I searched 17 crystals of space group R3 for a longitudinal speed of sound of 4.315 km/s, with a tolerance of 0.200 km/s, calculating one candidate at a time with PET-OMAD-S in UPET. Here is the mean nearest-neighbour distance for each candidate, taken from earlier calculations:

| candidate | mean nearest-neighbour distance (Å) |
|---|---|
| AlGaIn2S6 | 2.43 |
| Ru4Si3Ge | 2.39 |
| Sr3Ga3Si2GeH3 | 2.10 |
| SrHfC3N6 | 1.43 |
| Si5GeSnC5 | 1.95 |
| AlGa7Sb2As6 | 2.47 |
| Cd6TeSe5 | 2.65 |
| Sr3Ga3SiGe2H3 | 2.11 |
| Ba2SrAl3Ge3H3 | 2.14 |
| NaLiNb2O6 | 1.96 |
| Ru4Si3Sn | 2.43 |
| MgZnGe2O6 | 1.90 |
| Zr3TeSe3S2 | 2.62 |
| Li2MoSnO6 | 1.93 |
| Li7BiO6 | 1.93 |
| Al2Ga3InN6 | 1.93 |
| Co3PdSi4 | 2.32 |

For crystals of space group R3, earlier results show that those with a larger mean nearest-neighbour distance mostly have a lower longitudinal speed of sound, so I used that to guide the choice. For Co3PdSi4, my first candidate, the longitudinal speed of sound is 6.793 km/s. Since the value is too high, the next choice is Zr3TeSe3S2, whose mean nearest-neighbour distance is larger at 2.62 Å. The result is 3.209 km/s. A linear estimate from the last two results gives a mean nearest-neighbour distance of roughly 2.53 Å, so I went with AlGa7Sb2As6 (2.47 Å), the closest left, and got 4.189 km/s. This crystal is the one I was searching for.